We want the lattice parameter a of TiCrAlC (P3m1) to come to 2.886 Å, give or take 0.002 Å, by changing the pressure. Each run is a calculation with PBEsol in VASP 6.6.1. Only the following settings are available for runs: 0, 2, 4 and 6 GPa.

We begin at 0 GPa and obtain 2.917 Å.

Our current result is too high. We know that pressure usually shortens the lattice parameters, and this tells us to move to 2 GPa. There the value is 2.906 Å.

A straight line through the last two runs reaches the target at about 5.6 GPa. The nearest available setting is 6 GPa, which gives 2.885 Å.

We have reached the target of 2.886 Å within the tolerance, which ends the search.